At which pressure does the volume per atom of TiSiP2I2 (Pm) come to 24.9 Å³, within 0.1 Å³? This is answered by rev-vdW-DF2 calculations carried out in VASP. Only 0, 0.5, 1 and 2 GPa are supported as settings for new runs.

The first run, at 0 GPa, gives 25.6 Å³. It is known that pressure lowers the volume per atom. With the current value too high, 1 GPa was therefore chosen next, and 24.4 Å³ was obtained.

Linear estimation from the last two runs gives about 0.58 GPa. The run is made at 0.5 GPa, the closest available, with the result 24.9 Å³. Since the target is reached within the tolerance, the search is complete.